The task was to determine at which biaxial strain in the (001) plane CsF (rock salt) has a band gap of 5.319 eV to within 0.010 eV. I answered it with PBE runs in Elk 10.4.9. The geometries come from a prior relaxation with PBEsol. In this setup, runs are possible only at 0, +1, +2 and +3 %.

At 0 %, the first result was 5.589 eV. I started at the end of the available range and got a value that was too high. That leaves only the settings on one side, and I continued with +2 %, which gave 5.407 eV. A straight line through the last two runs reaches the target at about +3.0 %. The nearest available setting is +3 %, which gave 5.316 eV. The result lies within the tolerance of the target, so no further runs are needed.